**Finding the pressure that gives YAlO3 (R32) a chosen volume per atom**

What pressure brings the volume per atom of YAlO3 (R32) to 11.582 Å³? We accept anything within 0.020 Å³ and find it with MACE-MPA-0 calculations in MACE. The list of possible settings is short: 0, 2, 4, 6 and 8 GPa. Nothing outside that list can be run.

First we try 4 GPa. The result is 11.463 Å³. Here the physics tells us where to go: pressure lowers the volume per atom. Our value is too low, so we step to 0 GPa and get 11.721 Å³. A straight line through the two most recent points crosses the target at about 2.2 GPa. Running at the nearest setting, 2 GPa, gives 11.588 Å³. That is within the tolerance of the target, so the search ends here.

To keep track, this is the full list of runs, in the order they were done.

| pressure (GPa) | volume per atom (Å³) |
|---|---|
| 4 | 11.463 |
| 0 | 11.721 |
| 2 | 11.588 |